Search over share of Sr replaced by Ca for a chosen volume per atom of K2Ba3Sr3 (R3m)

The volume per atom of K2Ba3Sr3 (R3m) depends on the share of Sr replaced by Ca, and PET-OMAD-S runs in UPET 0.3.1 are used to find where it reaches 57.14 Å³, within 0.30 Å³. The set of permitted settings is limited to 0, 33.3, 66.7 and 100 %.

The first run, at 100 %, gives 53.58 Å³. Only settings on one side of the first run remain, since that run sat at the end of the range and fell below the target. Running 66.7 % gives 55.57 Å³. A straight line through the last two runs reaches the target at about 40 %. The nearest available setting is 33.3 %, which gives 57.16 Å³. The result matches the target 57.14 Å³ within the tolerance, so no further runs are needed.